### Adjustment of thickness of a film with (101) faces to reach a set band gap for Li2PdH4 (I4/mmm)

Calculations with PBE in GPAW were used to find at which thickness of a film with (101) faces the band gap of Li2PdH4 (I4/mmm) came to 2.49 eV, within 0.04 eV. The runs were restricted to the following settings: 3.7, 7.4, 11 and 14.7 Å.

The first run, at 7.4 Å, gave 2.02 eV.

Because the value was too low and the direction of change was not yet known, 3.7 Å was tried next, with a result of 2.51 eV. The target of 2.49 eV was thereby met within the tolerance, and the search ended after two runs.